### Exercise: the biaxial strain in the (10-10) plane that gives Al11InO17 (P6_3/mmc) a chosen mean nearest-neighbour distance

Find the biaxial strain in the (10-10) plane at which Al11InO17 (P6_3/mmc) has a mean nearest-neighbour distance of 1.8407 Å, within 0.0009 Å. The runs use r2SCAN in the unnamed plane-wave code. Only the settings -1, 0, +1 and +2 % can be used for runs.

Start at 0 %: the result is 1.8296 Å. So far the result is too low, and stretching a crystal usually moves its atoms apart. This points to +1 %, which gives 1.8351 Å. A linear estimate gives about +2.0 %. The nearest setting that can be run is +2 %. It gives 1.8408 Å. This matches 1.8407 Å within the tolerance, which ends the search.